**Searching among crystals of two elements for a target minimum direct gap**

Which of 10 crystals of two elements has a minimum direct gap of 6.17 eV, to within 0.20 eV? To answer this, the minimum direct gap is calculated with PW91 in GPAW 26.7.0 for one candidate at a time. Relaxation of the crystal structures was carried out in advance with PBEsol.

The mean atomic mass of each candidate, already known, is listed in the following table.

| candidate | structure | mean atomic mass (u) |
|---|---|---|
| PbTe | rock salt | 167.4 |
| Ta2O5 | I4/mmm | 63.1 |
| SiS2 | P3_221 | 30.7 |
| CO2 | C2 | 14.7 |
| SiO2 | P4_12_12 | 20.0 |
| TiO2 | Pnma | 26.6 |
| Ge3N4 | P6_3/m | 39.1 |
| Lu2O3 | P-3m1 | 79.6 |
| GeTe | R3m | 100.1 |
| Si3N4 | P6_3/m | 20.0 |

Among crystals of two elements, a higher mean atomic mass has in earlier results mostly gone together with a smaller minimum direct gap. The search draws on this tendency. The search begins with PbTe, whose minimum direct gap is calculated to be 0.77 eV. To raise the result, the search moves to a lower mean atomic mass, selecting Ta2O5 (63.1 u). The value obtained is 1.68 eV. This result is too low, so a crystal with a lower mean atomic mass is taken next: SiO2, with a mean atomic mass of 20.0 u. It gives 6.04 eV. This crystal is therefore the one sought, and the search ends.